Which of 11 crystals of space group Pmm2 reaches a minimum direct gap of 1.19 eV, within 0.07 eV, is settled by calculation. With r2SCAN in VASP, the candidates are treated one at a time. The crystal structures had been relaxed beforehand with another method, PBE+D3(BJ).

Before any calculation, we have the mean atomic mass of each candidate, as listed below.

```
candidate   mean atomic mass (u)
ZnCd2SnO4                  59.11
Zr2SiGeO8                  34.26
Ga4PN3                     43.99
W3MoS8                     75.33
ZrGe2SnO8                  40.27
W3MoTe4Se4                122.81
ZrGePb2O6                  67.42
Ga3AlN4                    36.52
B4PN3                      14.53
ZrHfTeO3                   74.22
Mg2ZrGeO6                  30.85
```

Earlier results for crystals of space group Pmm2 show that those with a higher mean atomic mass mostly have a smaller minimum direct gap. This guides the choice of the next candidate. The search starts with Mg2ZrGeO6. Its minimum direct gap is 3.42 eV. Since the value is too high, the next candidate is W3MoTe4Se4, with a higher mean atomic mass of 122.81 u. Its result is 0.97 eV. The value falls short, so we pick W3MoS8, whose mean atomic mass is lower at 75.33 u. It yields 1.58 eV. After three runs, the search stops here with nothing found. Read together with the rule that guided the choice of candidates, the results place the mean atomic mass of the wanted crystal between 75.33 u and 122.81 u. No candidate that remains untried has a mean atomic mass in that interval, and the nearest value obtained was 0.97 eV, for W3MoTe4Se4.